Picking out one of the crystals of three elements by its effective hole mass

Using SIESTA 5.4.2 with PBE+U, I went through 9 crystals of three elements one at a time to find one with an effective hole mass of 1.53 mₑ, within 0.06 mₑ. Before these calculations, the structures had been relaxed with PBEsol. Here is the band gap for each candidate, taken from earlier calculations.

```
candidate,structure,band gap (eV)
HfGeO4,P-42_1m,2.4
Ta3SbO10,P4mm,1.3
HfTi3S8,Cm,0.4
ZrGeO4,P-42_1m,2.4
ZrGeO4,P2_1/c,2.5
TiMnO3,R-3,2.4
Li3PO4,Pmn2_1,6.1
MnNiO3,R-3,1.7
Ta3VO10,Pm,1.6
```

Earlier results for crystals of three elements show that those with a larger band gap mostly have a larger effective hole mass as well. That guides which candidate to try.

1. Starting with ZrGeO4 (P-42_1m), the calculated effective hole mass is 1.96 mₑ.
2. The result is above the target, so the next candidate should have a smaller band gap. Ta3VO10 has 1.6 eV and comes out at 2.80 mₑ.
3. With Ta3VO10, the result moved off target despite its band gap. The search goes on. Since the value is too high, the next candidate is HfTi3S8, whose band gap is smaller (0.4 eV). Result: 0.93 mₑ.
4. The last two results, joined by a straight line, point to a band gap of about 0.8 eV. Among the candidates left, Ta3SbO10 is nearest, with 1.3 eV, and gives 1.53 mₑ.

This result fits, so this crystal is the answer and the search ends.